The aim is to find the pressure at which TlPbI3 (cubic perovskite) has a volume per atom of 45.8 Å³, to within 0.5 Å³. Runs are made with PBE in GPAW 26.7.0. The calculations are limited to 0, 2, 4 and 6 GPa, and no other settings are possible.

The first run, at 0 GPa, gives 51.0 Å³. So far the result is too high. From physics we know that pressure lowers the volume per atom. Following that, the next run is at 4 GPa, which gives 42.9 Å³. A linear estimate through the two latest runs points to about 2.6 GPa. Taking the nearest setting, 2 GPa, we obtain 46.0 Å³. With this, the target 45.8 Å³ is met within the tolerance. The search is complete.